The aim was to identify, among 12 crystals that contain selenium, a crystal whose formation energy is −1.276 eV/atom to within 0.040 eV/atom, with each candidate calculated in turn by PBEsol in the unnamed code. The mean atomic mass of each candidate, which was already known, is listed in the following table.

| candidate | mean atomic mass (u) |
|---|---|
| MgSn2Pb2Se5 (Imm2) | 107.1 |
| Zn6Se5S (P3m1) | 68.3 |
| Zn3Cd3SeS5 (Pmm2) | 64.4 |
| SrMnSeO6 (P312) | 35.3 |
| Mg6Se5S (C2/m) | 47.7 |
| Zn3SeS2 (Imm2) | 56.5 |
| CaPd5Se (P4/mmm) | 93.0 |
| ScZnAsSe (R3m) | 66.1 |
| Zn3Hg3Se2S4 (P1) | 90.3 |
| ZnHg3Te2Se2 (Cm) | 135.0 |
| ZnCd3Se4 (P3m1) | 89.8 |
| CsErSe4 (P4/nbm) | 102.7 |

In earlier results for crystals that contain selenium, crystals with a higher mean atomic mass mostly had a higher formation energy as well, which guides the selection here. The first candidate is CsErSe4, with a calculated formation energy of −1.154 eV/atom. With the result above the target, we turned to CaPd5Se, whose mean atomic mass of 93.0 u is lower, and found −0.422 eV/atom. For CaPd5Se, the result moved away from the target rather than toward it, indicating that more than the mean atomic mass is at play. Being too high, this led us to a candidate with a lower mean atomic mass, namely SrMnSeO6 (35.3 u), for which the calculation gives −1.724 eV/atom. On a linear estimate from the two most recent results, the target corresponds to a mean atomic mass near 55.2 u. The closest remaining candidate is Zn3SeS2, at 56.5 u. Its result is −0.771 eV/atom. A linear estimate from the last two results places the target near a mean atomic mass of 45.3 u. The closest remaining candidate is Mg6Se5S, with 47.7 u. It gives −1.297 eV/atom. This matches the target of −1.276 eV/atom within the tolerance, so this crystal is the one in question.